# Search over biaxial strain in the (100) plane for the Fermi velocity of Ga (Cmce)

The question is which biaxial strain in the (100) plane brings the Fermi velocity of Ga (Cmce) to 8.436 ×10⁵ m/s, within 0.003 ×10⁵ m/s. It is answered with LAK in VASP. Before these calculations, all structures had been relaxed with PBEsol. Values are available at -1, -0.5, 0, +0.5 and +1 %. Other settings have no entries.

First run: at 0 %, 8.420 ×10⁵ m/s. This is below the target, and the direction is not yet known. The next run is at -0.5 % and gives 8.346 ×10⁵ m/s.

The result got worse, so the direction was wrong. We try +1 % instead and get 8.443 ×10⁵ m/s. Since the target lies between the runs at 0 % and +1 %, we try +0.5 %. The result is 8.436 ×10⁵ m/s. This is within the tolerance. The search ends here.